To find which of 11 crystals that contain palladium reaches an elastic constant C44 of 95.4 GPa within 3.0 GPa, candidates are calculated in turn with PET-OMat-S in UPET 0.3.1. The volume per atom of each candidate is already known from earlier calculations and is listed in the table below.

| candidate | structure | volume per atom (Å³) |
|---|---|---|
| PdPt2Mo3Si3 | P3m1 | 17.5 |
| KPdF3 | cubic perovskite | 15.9 |
| NiPd2PtSi2 | P-4m2 | 15.0 |
| Pd2Ir2SiGe | P-6m2 | 14.5 |
| AuPd5Sn6 | P-3m1 | 21.2 |
| HfFePd6 | P4/mmm | 15.4 |
| YPdBi | half-Heusler | 25.5 |
| SrZnPdGe2 | I-4m2 | 20.3 |
| FeCoPd2 | F-43m | 13.8 |
| ScPdSb | half-Heusler | 21.6 |
| MnFeNi3Pd3 | P-4m2 | 13.1 |

In earlier results for crystals that contain palladium, candidates with a larger volume per atom have mostly had a lower elastic constant C44. This is used here to narrow the choice.

The first calculation, for KPdF3, yields an elastic constant C44 of 13.7 GPa.

The result lies below the target, so the next choice is MnFeNi3Pd3, with a smaller volume per atom of 13.1 Å³. This gives 95.1 GPa.

That value is close enough to the target of 95.4 GPa, so this crystal is the one sought.